Which of 14 crystals that contain titanium has a density of 7.08 g/cm³ within 0.20 g/cm³? To answer this, candidates were calculated one after another using PET-MAD-S 1.6 as implemented in UPET. For all candidates, the mean atomic mass is available beforehand, as listed below.

| candidate | structure | mean atomic mass (u) |
|---|---|---|
| TiO2 | P1 | 27 |
| TiCu4W3 | I4mm | 107 |
| HfTiO4 | Cmmm | 48 |
| TiRuC | P-62m | 54 |
| Ti2WMoC4 | C2/m | 53 |
| Ti2GaC | R-3m | 44 |
| BaCaTi2O6 | P4/mmm | 37 |
| Zr2HfTiN4 | Cccm | 58 |
| TiAl2Cu | P3m1 | 41 |
| TiSe2 | P4_2/nmc | 69 |
| TiCdCu2Te4 | I-42m | 100 |
| TiMo3CN3 | P3m1 | 49 |
| TiMo3N2 | Imm2 | 61 |
| HfTiZn2Cu4Se8 | C2 | 78 |

Previous results for crystals that contain titanium show a general tendency for the density to be higher when the mean atomic mass is higher, and candidates were chosen with this in mind.

1. The calculation for Ti2WMoC4, the first candidate, gives 8.61 g/cm³.
2. Since the result is too high, a candidate with a lower mean atomic mass was selected, namely TiAl2Cu (41 u), which gives 4.56 g/cm³.
3. A straight line through the last two results puts the target at a mean atomic mass of about 48 u. Of the remaining candidates, HfTiO4 comes closest (48 u), and it gives 7.01 g/cm³.

This crystal meets the requirement, and no further candidates were examined.